To find the biaxial strain in the (0001) plane at which ScAlN2 (P-3m1) attains a minimum direct gap of 1.306 eV, within 0.010 eV, we performed a series of PBE calculations with ABINIT. The crystal structures used in these calculations had been relaxed beforehand with PBEsol. Since runs are possible only at -0.75, 0, +0.75 and +1.5 %, the answer is restricted to these values.

We began at 0 %, where the calculation yields 1.379 eV.
The result lies above the target. Because one run alone does not indicate the direction of change, we carried out a second calculation at +1.5 %, which yields 1.511 eV.
From a linear estimate through the previous two runs, the target should lie at about -0.83 %. The closest setting that can be used is -0.75 %, and it gives 1.304 eV.
This is close enough to the target of 1.306 eV to fall within the tolerance, which ended the search.